For BeCdTeSe (P3m1), the task is to find the share of Cd replaced by Zn at which the density comes to 4.991 g/cm³, give or take 0.010 g/cm³. The runs were done with MACE-MPA-0 in MACE. One thing to be aware of is that the setting cannot be varied freely. Runs are possible at 0, 33.3, 66.7 and 100 % and at no other values.

The first run, at 66.7 %, gives 5.075 g/cm³. That lies above the target, and from one run there is no way to know the right direction. So I checked 33.3 %, and it gives 5.141 g/cm³.

That step went the wrong way, so the next run is at 100 %, on the other side. It gives 4.997 g/cm³. This result is within the tolerance, which ends the search.